Selection among sheets that contain selenium by electron affinity

Which of 8 sheets that contain selenium has an electron affinity of 4.651 eV, within 0.040 eV, is determined by calculating the electron affinity of one candidate at a time with r2SCAN in the unnamed plane-wave code. Before these calculations, all structures were relaxed with PBE+D3(BJ).

Earlier calculations give the following values of band gap for the candidates.

```
candidate          form  band gap (eV)
TiPtSnSe6  single layer            0.7
GeSeS      single layer            0.2
Sb2TeSeS       3 layers            0.7
In2SeS         2 layers            1.6
ZrSe3          2 layers            0.2
Hf2Se3S        3 layers            0.8
PtSe2          2 layers            0.4
HfSe2          3 layers            0.6
```

Earlier results for sheets that contain selenium show that those with a larger band gap mostly have a smaller electron affinity. This guides the choice of candidates. Starting with GeSeS, the calculated electron affinity is 5.827 eV. With the value too high, the next choice is In2SeS, whose band gap of 1.6 eV is larger. The calculation gives 4.625 eV. With this result the target of 4.651 eV is met within the tolerance, and the search among the crystals ends here.